The aim here is to find the biaxial strain in the (001) plane at which Mg3As2 (Pn-3m) attains a band gap of 0.386 eV, to within 0.020 eV. The band gap is computed with LDA in VASP. Calculations are available only at the following settings: 0, +0.8, +1.6 and +2.4 %.

The first run, at +1.6 %, gives 0.493 eV. Being above the target, this result calls for a second run to fix the direction. At 0 %, the value is 0.696 eV.

The last two runs, joined by a straight line, point to roughly +2.44 %. At +2.4 %, the closest setting available, the value is 0.387 eV. The value falls within the tolerance, and the search stops here, having used three runs.